At which biaxial strain in the (001) plane does the density of VWSi4 (C2/m) reach 7.137 g/cm³, within 0.010 g/cm³? We answer this with PBE calculations in VASP. We pick the answer from 0, +1, +2 and +3 %, because those are the only settings we can run.

Our first run uses 0 % and returns 7.240 g/cm³. The current value is too high. Physics tells us that stretching a crystal usually lowers its density. On that basis we pick +2 % next and get 7.043 g/cm³. The linear estimate from the last two runs points to about +1.0 %, so we run the nearest setting, +1 %, and get 7.140 g/cm³. With this result inside the tolerance, the search is complete.